## Finding the pressure that gives CaMnO3 (cubic perovskite) the wanted mean nearest-neighbour distance

The task is to find the pressure that brings the mean nearest-neighbour distance of CaMnO3 (cubic perovskite) to 2.0335 Å, within 0.0020 Å, using PET-OMat-S in UPET. Here the choice is fixed in advance: a run is possible at 0, 2.5, 5 and 7.5 GPa and at no other setting.

Our first run is at 0 GPa, and it returns 2.0561 Å. Here is the reasoning. The value is too high, and pressure usually brings the atoms closer together. Following that, we pick 5 GPa and get 2.0334 Å. So we are within the tolerance of the target and can stop here.